Using UPET with PET-OMat-S+D3(BJ), we calculate the volume per atom of 11 crystals of space group P1 one at a time until one comes within 0.60 Å³ of 12.16 Å³. For guidance, the table below gives the known mean atomic mass of every candidate.

<table>
<tr><th>candidate</th><th>mean atomic mass (u)</th></tr>
<tr><td>Te7Se5</td><td>107.3</td></tr>
<tr><td>BiSb5Te3Se4S2</td><td>105.4</td></tr>
<tr><td>Si3GeSn2C4</td><td>44.2</td></tr>
<tr><td>GaIn3S6</td><td>60.7</td></tr>
<tr><td>In2Cu2TeSeS2</td><td>78.4</td></tr>
<tr><td>Hf3Si6Ge3N16</td><td>40.9</td></tr>
<tr><td>Al5GaSb2As4</td><td>62.3</td></tr>
<tr><td>ZrHfS4</td><td>66.3</td></tr>
<tr><td>Si2GeSn3C4</td><td>53.3</td></tr>
<tr><td>Ga2TeSe2</td><td>85.0</td></tr>
<tr><td>Cd4AsPCl2</td><td>78.3</td></tr>
</table>

For crystals of space group P1, a higher mean atomic mass has mostly gone along with a larger volume per atom in earlier results. That trend guides which candidate to try.

The first candidate is In2Cu2TeSeS2, with a volume per atom of 23.75 Å³.

With the result above the target, we try Hf3Si6Ge3N16, whose mean atomic mass of 40.9 u is lower. Its result is 12.30 Å³.

So this crystal is the one sought, found in two runs.